The biaxial strain in the (110) plane at which the band gap of SnO2 (P4_2/mnm) comes to 1.599 eV, within 0.050 eV, is sought. Calculations were performed with G0W0@PBE in VASP. All calculations were performed on structures previously relaxed with PBEsol. No settings other than -1.2, 0, +1.2 and +2.4 % were considered in the calculations.

A first run is made at +1.2 %. It gives 1.982 eV. As the value is too high and a single run gives no direction, a further run at −1.2 % is required. It gives 2.712 eV. By a linear estimate from the last two runs, the target lies at about +2.5 %. The run is made at the nearest available setting, +2.4 %, and gives 1.616 eV. The deviation from the target is within the tolerance. The search was therefore closed.